Using PBEsol+D3(BJ) in SIESTA, we look through 9 films that contain indium one by one for an electron affinity of 4.45 eV, within 0.03 eV. The table below lists the mean nearest-neighbour distance for each candidate, taken from earlier calculations.

| candidate | crystal structure | film | mean nearest-neighbour distance (Å) |
|---|---|---|---|
| In3SbP2(010) | Imm2 | 12.9 Å | 2.58 |
| AlIn2Sb3(100) | I-4m2 | 9.2 Å | 2.74 |
| In2S3(11-20) | R-3c | 6.6 Å | 2.52 |
| AlInP2(11-20) | R3m | 4.0 Å | 2.37 |
| In2O3(0001) | R-3c | 4.8 Å | 2.05 |
| InSb(110) | – | 9 Å, Sb at the surface | 2.82 |
| In2SbP(110) | – | 9 Å, P at the surface | 2.64 |
| In2SbAs(110) | – | 9 Å, As at the surface | 2.71 |
| In2PBr(100) | Pmn2_1 | 8.3 Å | 2.61 |

Previous results for films that contain indium point to a trend: a larger mean nearest-neighbour distance mostly comes with a smaller electron affinity. The search follows this trend. We start with AlIn2Sb3(100), which gives 3.82 eV. Too low, then, so we look for a smaller mean nearest-neighbour distance and pick In2S3(11-20) (2.52 Å). The result is 5.24 eV. From a straight line through the last two results, the mean nearest-neighbour distance we want is about 2.64 Å. The nearest remaining candidate is In2SbP(110) (2.64 Å), giving 4.22 eV. The last two results, taken on a straight line, reach the target at a mean nearest-neighbour distance of approximately 2.61 Å. The candidate closest to this value is In2PBr(100) (2.61 Å), for which the result is 4.44 eV. This is the crystal in question, found after four runs.